## Share of Al replaced by Ga required for a given electronic permittivity of AlBN2 (P3m1)

This entry determines the share of Al replaced by Ga at which the electronic permittivity of AlBN2 (P3m1) reaches 5.5, within 0.1, using PBEsol calculations in VASP. The data cover the settings 0, 33.3, 66.7 and 100 % and no others.

The search begins at 33.3 %, with a result of 5.1. The result falls short of the target. To find the direction, a second run follows at 100 % and yields 5.5. The search is complete after two runs, since the result lies within the tolerance.